Calculations with PET-MAD-S 1.6 in UPET serve to locate the strain along [001] under uniaxial stress at which PbSe (rock salt) reaches a density of 8.219 g/cm³, within 0.009 g/cm³. Runs are possible at -3, -2, -1 and 0 % only, so the answer has to be one of these settings.

With the setting at 0 %, the first result is 8.027 g/cm³. The value so far is too low. Since stretching a crystal usually lowers its density, the next setting is -2 %, which gives 8.152 g/cm³. The last two runs, joined by a straight line, point to about -3.1 %. The run is made at -3 %, the nearest available setting, with a result of 8.215 g/cm³. That result lies close enough to 8.219 g/cm³, so no further run is needed.

The complete set of runs, in the order in which they were made, is given in the table below.

| strain (%) | density (g/cm³) |
|---|---|
| 0 | 8.027 |
| -2 | 8.152 |
| -3 | 8.215 |